## Which of the crystals that contain sulfur reaches the wanted minimum direct gap

Among 12 crystals that contain sulfur, the aim is to find a crystal with a minimum direct gap of 0.68 eV, within 0.09 eV. Each candidate is calculated in turn, using r2SCAN in VASP. The geometries entering the workflow had already been relaxed using PBE, not the method of the property calculations. Each candidate's mean atomic mass is already known and serves as a guide. The values are listed below.

| candidate | mean atomic mass (u) |
|---|---|
| Pb2SeS (R3m) | 131 |
| ZnPbTeS (Pmmn) | 108 |
| Y4S5O (Cm) | 53 |
| SrSnS3 (Pnma) | 61 |
| Mg3Zn5S8 (Pm) | 41 |
| Rb2LaLuS4 (C2/m) | 77 |
| Zn3TeSeS (Imm2) | 72 |
| Cd5Se3S2 (I-4m2) | 86 |
| MgSO (R3) | 24 |
| K5NaS3 (P-62m) | 35 |
| Zr3HfS8 (Amm2) | 59 |
| CaTiSO2 (P4/mmm) | 30 |

Earlier results for crystals that contain sulfur indicate that a higher mean atomic mass mostly goes with a smaller minimum direct gap, and the workflow uses this to choose among the candidates. For Zr3HfS8, the first crystal calculated, the minimum direct gap is 1.27 eV. This is too high, so the next candidate should have a higher mean atomic mass. The choice is Cd5Se3S2, whose mean atomic mass is 86 u, and it gives 1.10 eV. With the last result too high, ZnPbTeS is chosen next for its higher mean atomic mass of 108 u. Its calculation gives 0.58 eV. The search ends here without a match. Taken together, the results so far and the rule that guided the search place the wanted crystal at a mean atomic mass between 86 u and 108 u, yet none of the untried candidates falls in that range. The closest result came from ZnPbTeS, at 0.58 eV.